Among 15 crystals of three elements, we seek one with a formation energy of −0.53 eV/atom ± 0.07 eV/atom, computing candidates in turn with PBEsol using VASP. For guidance, the mean atomic mass of each candidate is listed:

| candidate | structure | mean atomic mass (u) |
|---|---|---|
| Pb3TeSe2 | P2/m | 151.2 |
| W2MoN3 | Amm2 | 84.3 |
| TaCo2Ag | P4/mmm | 101.7 |
| TiVGe4 | F222 | 64.9 |
| Ga2RhRu | Heusler | 85.9 |
| Zr2SiAs | Pmn2_1 | 71.4 |
| Li3GdAg4 | Im-3m | 76.2 |
| BaTiS3 | P4mm | 56.3 |
| Nb3VN4 | R-3m | 48.2 |
| Lu2MgS4 | spinel | 71.8 |
| VMo2N3 | Cmc2_1 | 47.5 |
| Mn3Pt2Re3 | Amm2 | 139.2 |
| Zn4CuAs3 | P-6m2 | 68.7 |
| CdAu2Sn | F-43m | 156.3 |
| Zn3CdO4 | P-4m2 | 46.6 |

Among crystals of three elements, a higher mean atomic mass has mostly gone with a higher formation energy in earlier results, and this guides the search. First, BaTiS3 is calculated: −1.69 eV/atom. Too low. A higher mean atomic mass is needed, so TaCo2Ag (mean atomic mass 101.7 u) is calculated, giving 0.04 eV/atom. A linear estimate places the target near a mean atomic mass of 86.7 u. The closest remaining candidate, Ga2RhRu at 85.9 u, yields −0.55 eV/atom. This crystal fulfils the requirement, and the search is complete after three runs.